**Search over pressure for the volume per atom of W2Mo2Se5S3 (P3m1)**

For W2Mo2Se5S3 (P3m1), the pressure giving a volume per atom of 16.96 Å³, within 0.08 Å³, was sought. The runs used LDA in SIESTA. Runs were available for 0, 2, 4, 6 and 8 GPa, and only for these.

At 0 GPa, the starting point, the result was 18.59 Å³. The value so far was too high. Because pressure lowers the volume per atom, the next run used 4 GPa, which gave 17.61 Å³. The straight line through the last two points crossed the target at about 6.7 GPa. At 6 GPa, the nearest setting, the result was 17.26 Å³. From the last two runs, a linear estimate placed the target near 7.7 GPa. Since 8 GPa was the closest available setting, it was used, giving 16.96 Å³. This was within the tolerance, and the search ended after four runs.